Using the unnamed code with r2SCAN, we search for the biaxial strain in the (111) plane at which the volume per atom of PbS (rock salt) equals 26.416 Å³ to within 0.050 Å³. Keep in mind that runs are possible at -2, -1, 0, +1 and +2 % and at no other settings.

We begin at 0 %, which gives 26.655 Å³.

The result is too high. Physics helps with the next choice here: stretching a crystal usually gives it more volume. Following this, we move to −2 %, which gives 26.126 Å³.

By a linear estimate through the last two runs, the target lies near −0.9 %. The run at −1 %, the nearest available setting, gives 26.394 Å³.

Since this falls within the tolerance, the search ends after three runs.